## Finding the strain along [001] under uniaxial stress that gives GaCuBTe4 (I-4) its wanted density

We ask at which strain along [001] under uniaxial stress the density of GaCuBTe4 (I-4) reaches 6.265 g/cm³, within 0.004 g/cm³, and answer this with calculations using PET-OMAD-S in UPET. Runs are available at -3, -2, -1 and 0 % and at no other settings.

The search starts at 0 %, where the result is 6.186 g/cm³. The value so far is too low. Since stretching a crystal usually lowers its density, the search moves to −1 %, which gives 6.216 g/cm³. The two most recent runs define a straight line that meets the target at about −2.6 %. The run at −3 %, the nearest available setting, gives 6.267 g/cm³. That meets the target: at −3 %, the result is 6.267 g/cm³, after three runs in all.

The runs discussed above appear in order in the following table.

```
strain (%)  density (g/cm³)
0                     6.186
−1                    6.216
−3                    6.267
```